The question here is which pressure gives CuAu2Sn3 (R-3c) a volume per atom of 20.93 Å³, within 0.05 Å³. It is answered by a series of PBEsol calculations in GPAW. Calculations are available only at the settings 0, 1.5, 3 and 4.5 GPa.

A first calculation at 0 GPa gives a value of 21.26 Å³. The value so far is too high. Since pressure lowers the volume per atom, the next run used 1.5 GPa, which gave 20.93 Å³. This meets the target of 20.93 Å³ within the tolerance, and the search concludes after two runs.